Adjusting thickness of a hydrogen-capped film with (001) faces to reach a chosen band gap in Si (diamond)

Task: set the thickness of a hydrogen-capped film with (001) faces so that the band gap of Si (diamond) is 0.90 eV, within 0.05 eV. Method: PBEsol. Program: CP2K 2026.2. The choice of setting is limited to 5.4, 10.9, 16.3 and 21.7 Å.

Run 1 is at 21.7 Å. It gives 0.79 eV.

The value from the first run is too low. That run used an extreme setting, so only one direction is left. We take 10.9 Å next. The result is 1.19 eV.

The results at 10.9 Å and 21.7 Å bracket the target. So 16.3 Å is next. Result: 0.91 eV.

This matches 0.90 eV within the tolerance. The search stops after three runs.